We search among 11 crystals that contain tantalum for one with a formation energy of −0.799 eV/atom. A difference of 0.100 eV/atom is allowed. Each candidate is calculated in turn with PBEsol in VASP. For each candidate, earlier calculations provide the mean nearest-neighbour distance. The following table collects them.

```
candidate   structure  mean nearest-neighbour distance (Å)
ZrTa3Si3Ge         Pm                               2.5223
ZrTi2TaSi8       Pmm2                               2.5161
HfTaCN            R3m                               2.2188
Ta2CuRu        I4/mmm                               2.7456
TaPtSi           Pnma                               2.4645
TaAl3          P4/mmm                               2.7822
KLa2TaO6       P2_1/c                               2.1179
TiTa2N3           P-6                               2.0590
Ta4Nb2C3N3      P-62m                               2.2274
Ba2TaSnO6       Fm-3m                               2.2104
ZrTa2Nb2N5     I4/mmm                               2.1866
```

Among crystals that contain tantalum, a larger mean nearest-neighbour distance mostly goes with a higher formation energy. Earlier results show this. It guides our choice.

1. First we calculate ZrTi2TaSi8. Its formation energy is −0.609 eV/atom.
2. Too high. We need a smaller mean nearest-neighbour distance, so we take TaPtSi (2.4645 Å). It gives −0.771 eV/atom.

This is the crystal we want. It took two runs to find it.